For TiFeO3 (R3c), the biaxial strain in the (0001) plane is varied until the density is 4.95 g/cm³ within 0.01 g/cm³. Each run is a PBEsol calculation in VASP 6.6.1. Calculations are available at 0, +0.75, +1.5 and +2.25 % and at no other settings.

Run one is at +2.25 % and gives 4.88 g/cm³. Current result too low, and stretching a crystal usually lowers its density, so the search moves to +1.5 %. Result: 4.92 g/cm³. A linear estimate from the last two runs points to about +0.94 %. The closest available setting, +0.75 %, gives 4.95 g/cm³. The search ends with this run, as the result lies within the tolerance.

Runs described so far, listed in the order made:

| strain (%) | density (g/cm³) |
|---|---|
| 2.25 | 4.88 |
| 1.5 | 4.92 |
| 0.75 | 4.95 |